A target formation energy among crystals of four elements

Target: a formation energy of −0.552 eV/atom, with a tolerance of 0.060 eV/atom. Candidates: 14 crystals of four elements. Each is calculated in turn with PBEsol in GPAW. Here are the candidates with their known mean atomic masses:

\begin{tabular}{lr}
\hline
candidate & mean atomic mass (u) \\
\hline
TiVCd3Cu3 (P4mm) & 78.33 \\
HfTiMo2Si4 (Pmm2) & 66.32 \\
GaAgTeS (P3m1) & 84.31 \\
Nb4Co4Si3Ge (P-43m) & 63.69 \\
NiPdSiGe (P4mm) & 66.46 \\
YScHf2O7 (C2) & 54.80 \\
Zr2Co2BiSb (R3m) & 105.18 \\
NaPH4O5 (P2\_1/m) & 12.54 \\
LiAlAuPb (F-43m) & 109.52 \\
Au4Pb2SbP3 (Cm) & 141.70 \\
AlInSbAs (Ima2) & 84.62 \\
Co2NiRuSi8 (P4/mmm) & 41.86 \\
CaInAsSe (R3m) & 77.20 \\
TiMoSeS (P3m1) & 63.71 \\
\hline
\end{tabular}

Earlier results for crystals of four elements point to a trend. A higher mean atomic mass mostly comes with a higher formation energy, so we pick candidates accordingly.

The first candidate is YScHf2O7, with a formation energy of −3.465 eV/atom. That's too low, so next is a crystal with a higher mean atomic mass: Au4Pb2SbP3, at 141.70 u. It gives −0.026 eV/atom. The value is above the target. A lower mean atomic mass is therefore sought, and Zr2Co2BiSb (105.18 u) is calculated next, giving −0.676 eV/atom. Drawing a straight line through the two latest results gives a mean atomic mass of about 112.15 u. We take LiAlAuPb, at 109.52 u the closest of those left, and get −0.033 eV/atom. The search comes up empty this time. Every result so far, together with the rule we followed, points to a mean atomic mass between 105.18 u and 109.52 u for the wanted crystal. Yet no untried candidate has a value in that window. Zr2Co2BiSb came closest, with −0.676 eV/atom.